Goal: find the pressure at which Sr2NbBiO6 (Pmm2) has a mean nearest-neighbour distance of 2.0632 Å within 0.0010 Å, using PBEsol calculations in VASP 6.6.1. Sampling is restricted to 0, 4, 8 and 12 GPa, with nothing in between.

The search begins at 0 GPa, with a result of 2.0837 Å. So far the result is too high. Because pressure usually brings the atoms closer together, the search turns to 8 GPa. The run there gives 2.0682 Å.

A straight line through the last two runs reaches the target at about 10.6 GPa. The nearest available setting, 12 GPa, gives 2.0635 Å. This falls within the tolerance, so the search for 2.0632 Å ends with three runs.